# Search among crystals that contain calcium for a given band gap

Target: a band gap of 3.887 eV, within 0.100 eV, among 10 crystals that contain calcium. Each candidate is calculated in turn with r2SCAN in VASP 6.6.1.

Earlier calculations give the mean nearest-neighbour distance of each candidate, listed below.

| candidate | mean nearest-neighbour distance (Å) |
|---|---|
| CsCaH3 (cubic perovskite) | 2.49 |
| Ca2SiSnP4 (I-4) | 2.43 |
| CaHf2SnO6 (P4/mmm) | 2.20 |
| Ca2SiO4 (P6_3mc) | 1.77 |
| BaCa3Nb2Al2O12 (I4mm) | 2.06 |
| Ca2RhO4 (Cmce) | 2.07 |
| SrCa3In2Pd4 (P1) | 2.87 |
| CaTeO4 (I4_1/a) | 1.93 |
| SrCa2AsN (P4/mmm) | 2.62 |
| Ca2Ge (Pnma) | 3.03 |

Earlier results for crystals that contain calcium show that those with a larger mean nearest-neighbour distance mostly have a smaller band gap, which guides the choice.

1. The search begins with CaTeO4, at 2.932 eV.
2. This is too low, so a crystal with a smaller mean nearest-neighbour distance is next: Ca2SiO4, at 1.77 Å. It gives 3.864 eV.

With the target of 3.887 eV met within tolerance, this crystal ends the search. In total, two runs were made.